In this example we wanted to know at which biaxial strain in the (0001) plane the density of ZnS (P3m1) reached 3.881 g/cm³, within 0.010 g/cm³. We answered this with PBE calculations in VASP 6.6.1. We restricted ourselves to -2.4, -1.2, 0, +1.2 and +2.4 %, because no calculations could be carried out at any other setting.

At −2.4 %, the first calculation gave 4.146 g/cm³.

At this point the value was too high. We knew that stretching a crystal usually lowers its density, so we chose −1.2 % as the next setting, on the side that this pointed to. It gave 4.076 g/cm³.

From the last two points, a straight line gave about +2.1 % for the target. The nearest available setting was +2.4 %. It gave 3.875 g/cm³.

That was close enough, and the search ended here.

The following table summarizes each run described above, from the first to the last.

| strain (%) | density (g/cm³) |
|---|---|
| −2.4 | 4.146 |
| −1.2 | 4.076 |
| 2.4 | 3.875 |